### Determination of the biaxial strain in the (10-10) plane that yields a prescribed minimum direct gap in Al3SbAs2 (P3m1)

A sequence of runs with r2SCAN+rVV10 in VASP 6.6.1 is carried out to identify the biaxial strain in the (10-10) plane at which the minimum direct gap of Al3SbAs2 (P3m1) equals 1.03 eV within 0.01 eV. The settings considered here are restricted to 0, +0.5, +1 and +1.5 %.

The first run, at 0 %, yields 1.18 eV. Since the result at the outermost setting already exceeded the target, only settings on one side were left. The calculation was then repeated with +0.5 %, which gave 1.10 eV. A linear estimate from the last two runs places the target near +0.94 %. The closest setting available is +1 %, and it yields 1.02 eV. The result is therefore sufficiently close to the target of 1.03 eV, and no further runs were needed.